The task is to determine the biaxial strain in the (111) plane at which the density of Ru (fcc) reaches 12.92 g/cm³, within 0.02 g/cm³. This is addressed by calculations with LDA in VASP. Calculations are available only at the following settings: -1, -0.5, 0, +0.5 and +1 %.

A first calculation at +0.5 % yields 12.63 g/cm³. With the result too low, the next setting is chosen on the side indicated by physics: stretching a crystal usually lowers its density. The run at −0.5 % returns 12.82 g/cm³.

From a straight line through the previous two points, the target should be reached at roughly −1.03 %. The next run, at −1 %, gives 12.91 g/cm³. This satisfies the tolerance, and the search is concluded.